This search goes through 14 films that contain cadmium, calculating one ionisation energy at a time with PBEsol in VASP 6.6.1, until one comes within 0.03 eV of 5.77 eV.

Earlier calculations give the band gap for every candidate, as shown in the following table.

```
candidate          crystal structure                    film  band gap (eV)
MgZnCdO3(11-20)                 P3m1                   5.0 Å           1.53
ZnCdTe2(11-20)                     –  9 Å, Te at the surface           1.59
Cd2Si2AsP3(11-20)                  –  8 Å, As at the surface           0.48
Cd5HgTe3Se3(010)                  Cm                  20.0 Å           0.52
ZnCdHgTe3(100)                  Imm2                   6.7 Å           1.15
CdSnP2(11-20)                   P3m1                   8.3 Å           0.64
Cd5TeSe2S2(100)                 Imm2                   4.3 Å           2.02
ZnCdO2(11-20)                   P3m1                  16.8 Å           0.41
Cd2AsCl(11-20)                   R3m                   4.4 Å           1.87
Cd5SeS4(100)                    Imm2                   4.2 Å           2.05
Cd5Te4Se(11-20)                  R3m                   4.5 Å           1.95
CdSO4(100)                    Pmn2_1                   9.8 Å           2.92
CdGeP2(11-20)                    R3m                   8.0 Å           0.43
Cd3Se2S(010)                    Imm2                  19.1 Å           1.02
```

In earlier results for films that contain cadmium, the band gap and the ionisation energy mostly rise together, so a larger band gap points to a higher ionisation energy. This guides the choice. The first candidate is CdGeP2(11-20), with an ionisation energy of 5.12 eV. The value lies below the target. We therefore choose a crystal with a larger band gap, namely Cd3Se2S(010) (1.02 eV), which gives 5.76 eV. Since this is close enough to 5.77 eV, we have found the crystal and stop here after two runs.